# Tuning of the band gap of GaN (wurtzite) by pressure

Sought is the pressure at which GaN (wurtzite) has a band gap of 2.37 eV, within 0.01 eV. Calculations with SCAN in VASP 6.6.1 are used. Runs are restricted to 0, 1.5, 3, 4.5 and 6 GPa, and no other settings can be used.

Starting at 0 GPa, the result is 2.23 eV.

With the end of the range already tried and found too low, the remaining settings all lay on one side. Of these, 3 GPa was chosen next. It gave 2.32 eV.

A straight line through the last two runs reaches the target at about 4.7 GPa. The nearest available setting is 4.5 GPa, which gives 2.37 eV.

This result lies within the tolerance of the target value, so no further runs were made.

All runs described above are listed below in the order in which they were made.

```
pressure (GPa)  band gap (eV)
0                        2.23
3                        2.32
4.5                      2.37
```